## Finding the biaxial strain in the (0001) plane that gives BaMg2Bi2 (P-3m1) a chosen in-plane stress

We want the biaxial strain in the (0001) plane at which BaMg2Bi2 (P-3m1) has an in-plane stress of -2.2 GPa. A deviation of up to 0.2 GPa is acceptable. The calculations use PBE in VASP. Only the settings -3, -1.5, +1.5 and +3 % are open to us.

The first run, at +3 %, gives 1.8 GPa. At this point the value is too high. A known fact helps here: more stretching needs more tensile stress. It points the search toward +1.5 %. The value for +1.5 % is 0.9 GPa. A linear estimate from the last two runs points to about -3.7 %. The closest setting we can use is -3 %. The result there is -2.3 GPa. This falls within the tolerance. No further runs are needed.